Using VASP with LDA, I searched for the thickness of a film with (110) faces at which the ionisation energy of Mg3BN3 (P4/mmm) comes to 4.010 eV, within 0.020 eV. All structures come from an earlier relaxation with HSE06. The runs are limited to the following settings: 4.4, 6.5, 8.7 and 10.9 Å.

Starting at 8.7 Å gives 4.128 eV. Above target. To see which way to go, the next run is at 6.5 Å, with 4.188 eV. Wrong direction. Going to the other side, at 10.9 Å, gives 4.023 eV. That is within the tolerance, so the search stops here.